## The band gap of crystals that contain cadmium and how to select by it

We want to find, among 8 crystals that contain cadmium, a crystal with a band gap of 1.27 eV, allowing 0.05 eV either way. The band gap is calculated one candidate after another with WC in SIESTA. The calculations were done on structures relaxed beforehand with a separate method, HSE06. We begin with the mean atomic mass, already known for each candidate and collected in the table.

```
candidate          mean atomic mass (u)
CdCu2GeS4 (I-42m)                    55
CdCu2GeS4 (I-4)                      55
CdSiP2 (I-42d)                       51
CdCu2GeS4 (P1)                       55
Ga4CdSb4Se (R3m)                     96
CdCu2GeSe4 (I-4)                     79
Zn2Cd2SeS3 (R3m)                     66
CdCu2GeS4 (Aem2)                     55
```

For crystals that contain cadmium, earlier results indicate that mean atomic mass and band gap mostly run against each other. A higher mean atomic mass tends to mean a smaller value of band gap, and we let this steer the search.

For CdCu2GeS4 (Aem2), our first candidate, the result is 0.33 eV. We are below the target and therefore move to a lower mean atomic mass. For CdSiP2, at 51 u, we find 1.28 eV. This crystal is therefore the one we were looking for.